## Searching crystals that contain tin for one with the wanted minimum direct gap

I went looking among 9 crystals that contain tin for one with a minimum direct gap of 1.054 eV (tolerance 0.060 eV), running GPAW with HSE06@PBE on one candidate after another. Before these calculations I had relaxed the crystal structures with rev-vdW-DF2.

The mean atomic mass is already known for every candidate, and I list it below.

```
candidate         mean atomic mass (u)
GeSnSeS (Pmn2_1)                 75.59
GeSn3S4 (Cm)                     69.62
Ge3SnI8 (P3m1)                  112.65
MgSnO2 (Aem2)                    43.75
GeSnPCl (Pmn2_1)                 64.44
CaSnO2 (P4mm)                    47.70
GeSnO2 (Pnma)                    55.83
Ge2Sn2TeS3 (Pm)                  75.81
SnPS3 (C2/m)                     49.17
```

For crystals that contain tin, previous results suggest that a higher mean atomic mass tends to mean a smaller minimum direct gap, and I picked candidates accordingly. For MgSnO2, my first calculation, I got 2.541 eV. The result exceeded the target, and a candidate with a higher mean atomic mass was chosen, Ge2Sn2TeS3 at 75.81 u. This gave 0.942 eV. Following a straight line through the last two results, the target lies at a mean atomic mass of about 73.56 u. The nearest crystal left is GeSnSeS (75.59 u), and its result was 1.594 eV. I've now made three runs in total and found no crystal that fits. Given the rule I followed in choosing candidates, the results point to a mean atomic mass somewhere from 75.59 u to 75.81 u, yet no remaining candidate sits in that interval. Ge2Sn2TeS3 came nearest, with 0.942 eV.